# Dependence of the density of WMoN2 (P-3m1) on strain along [0001] under uniaxial stress

The strain along [0001] under uniaxial stress is varied until the calculated density of WMoN2 (P-3m1) comes within 0.008 g/cm³ of 13.094 g/cm³. All runs use PET-OMAD-S in UPET 0.3.1. Calculations can be carried out only at the following settings: -3.6, -2.4, -1.2 and 0 %.

The search begins at 0 %, where the result is 12.927 g/cm³. At this stage the result was too low. It is known that stretching a crystal usually lowers its density. Accordingly, the search moved to -1.2 %, where the calculated value was 12.986 g/cm³. The straight line through the two most recent points crosses the target at about -3.4 %. A run at -3.6 %, the nearest available setting, gives 13.095 g/cm³. This result lies within the tolerance, and the search ended.